Runs with LDA in SIESTA are used to pin down the biaxial strain in the (001) plane at which the volume per atom of TiO2 (P4_2/mnm) equals 10.168 Å³, to within 0.010 Å³. Worth bearing in mind that runs are limited to -1, -0.5, 0, +0.5 and +1 %.

The first run, at 0 %, gives 10.127 Å³. Because stretching a crystal usually gives it more volume, and the current value is too low, +1 % is the setting to try next. It gives 10.266 Å³. Drawing a straight line through the last two points puts the target near +0.29 %. We run the nearest available setting, +0.5 %, and get 10.197 Å³. No setting hits the target. 0 % and +0.5 % are neighbours and 10.168 Å³ lies between their results, but neither is within the tolerance. Closest is +0.5 % at 10.197 Å³. A straight line between the two reaches 10.168 Å³ at about +0.29 %.